This protocol describes a search through 12 crystals that contain cadmium for a formation energy of −0.608 eV/atom, within 0.060 eV/atom. The candidates are calculated one by one with MACE 0.3.16 at the MACE-MPA-0 level. The table below lists the volume per atom of each candidate, known from earlier calculations.

| candidate | volume per atom (Å³) |
|---|---|
| Zn5CdTeS5 (P3m1) | 22.290 |
| CdAl2O4 (spinel) | 10.793 |
| Mg6CdS7 (R-3m) | 18.208 |
| Cd4Te2SeS (P3m1) | 32.429 |
| MgCdPb2O4 (Pm) | 19.779 |
| Mn5CdSe6 (C2/m) | 20.977 |
| MgMnCd2S4 (Pm) | 24.407 |
| In2CdSe4 (I-42m) | 30.577 |
| LaCdPO (R-3m) | 20.392 |
| CdSn3O4 (P4/mmm) | 16.696 |
| Li6In5Cd (P3m1) | 19.854 |
| CdZnS2 (Ima2) | 23.095 |

To guide the choice, we rely on a trend seen in earlier results for crystals that contain cadmium: where the volume per atom is larger, the formation energy is mostly higher as well. Run 1: Mg6CdS7, which gives −1.291 eV/atom. The result is below the target. We therefore choose a candidate with a larger volume per atom, namely MgMnCd2S4 (24.407 Å³), and obtain −0.825 eV/atom. The value falls short of the target. A candidate with a larger volume per atom is In2CdSe4 (30.577 Å³), and its result is −0.589 eV/atom. This crystal is therefore the one we were looking for, and the search ends after three runs.